Finding the biaxial strain in the (0001) plane at which TaWMoN3 (R3) attains a chosen strain normal to the plane

Using PBE in the unnamed code, I searched for the biaxial strain in the (0001) plane at which the calculated strain normal to the plane of TaWMoN3 (R3) equals -0.6 % to within 0.1 %. Calculations can be carried out only at the following settings: -1.5, -0.75, +0.75 and +1.5 %.

My first run used +0.75 % and gave a value of -0.4 %.

Given that a crystal that is stretched in a plane usually gets thinner across it, and that the value so far was too high, the appropriate next setting was +1.5 %. At this setting I found -0.9 %.

Neither +0.75 % nor +1.5 % brought the result within the tolerance, although these adjacent settings bracket the target of -0.6 %. The best of the two is +0.75 %, at -0.4 %. By linear interpolation, the target would be met at approximately +1.05 %.